## Search among crystals that contain lithium for a set band gap

The search covers 9 crystals that contain lithium, and ends when a candidate with a band gap of 4.074 eV, within 0.100 eV, is found. Each G0W0@PBEsol calculation is done in VASP. The geometries come from an earlier relaxation with PBEsol.

The mean atomic mass of each candidate is already known and is listed below.

| candidate | mean atomic mass (u) |
|---|---|
| NaLiTiMoO6 (R3) | 26.97 |
| Li2TiO3 (Immm) | 18.29 |
| Na2Li2VInO6 (Cm) | 26.80 |
| K3Li3AsP (R3m) | 30.50 |
| BaLiH3 (cubic perovskite) | 29.46 |
| Li3Sb (P6_3/mmc) | 35.65 |
| Li2O (Pn-3m) | 9.96 |
| LiZnAs (half-Heusler) | 49.08 |
| LiNbO2 (P6_3/mmc) | 32.96 |

For crystals that contain lithium, previous results suggest that the band gap is mostly smaller when the mean atomic mass is higher, and the candidates are chosen with this in mind. The search starts with K3Li3AsP, which gives 1.784 eV. The value is below the target. The next candidate has a lower mean atomic mass: Li2O, at 9.96 u, which gives 4.535 eV. Too high, so Li2TiO3 is chosen next for its higher mean atomic mass of 18.29 u. Its result is 4.036 eV. This is the crystal being sought, so the search ends here.